What biaxial strain in the (001) plane gives ZrHf2CN2 (I4/mmm) the density we want?

The aim is to find the biaxial strain in the (001) plane that gives ZrHf2CN2 (I4/mmm) a density of 11.116 g/cm³, within 0.020 g/cm³. This is worked out with a series of calculations using PBE in Quantum ESPRESSO. The possible settings are -2.4, -1.6, -0.8 and 0 %. Runs at other values are not an option.

At -2.4 %, the first calculation comes out at 11.541 g/cm³. With the current value too high, we can use a simple physical fact. Stretching a crystal usually lowers its density. Following this, the search moves to -0.8 % and obtains 11.251 g/cm³. A straight line through the last two runs reaches the target at about -0.06 %. The nearest available setting is 0 %, which gives 11.111 g/cm³. This meets the target of 11.116 g/cm³ within the tolerance, so no further runs are needed. In all, the search took three runs.

The table below lists every run described above, in the order in which they were made.

```
strain (%)  density (g/cm³)
-2.4                 11.541
-0.8                 11.251
0                    11.111
```